**Finding a crystal with a set elastic constant C44 among crystals of space group P-6m2 that contain ruthenium**

This search runs through 14 crystals of space group P-6m2 that contain ruthenium one by one. It stops at an elastic constant C44 of 85 GPa, within 4 GPa. All calculations use MACE-MPA-0 in MACE.

Known values of the mean nearest-neighbour distance, from earlier calculations, are as follows:

```
candidate   mean nearest-neighbour distance (Å)
IrRu7                                      2.66
NiRu5                                      2.62
PdPtRu2Si2                                 2.51
RuMoCN                                     2.17
Ru4GeSn                                    2.56
RhRu3                                      2.66
Ru7Si4                                     2.42
NbRu6Mo                                    2.71
TiRu6Mo                                    2.70
CuRu3                                      2.64
Al5CuRu4                                   2.54
Cu3Ru                                      2.57
CoRu2W                                     2.61
PtRu9                                      2.65
```

Earlier results for crystals of space group P-6m2 that contain ruthenium show a trend. Those with a larger mean nearest-neighbour distance mostly have a higher elastic constant C44. This guides the choice.

The search starts with RhRu3. The result is 161 GPa. The result is too high. Next is Ru7Si4, with a smaller mean nearest-neighbour distance (2.42 Å). It gives 55 GPa. By a linear estimate, the target lies near a mean nearest-neighbour distance of 2.49 Å. The next candidate is PdPtRu2Si2 (2.51 Å), the closest left. It gives 80 GPa. Linear estimate for the mean nearest-neighbour distance: about 2.53 Å. Nearest remaining candidate: Al5CuRu4, at 2.54 Å. Result: 85 GPa. This crystal meets the target of 85 GPa. The search stops.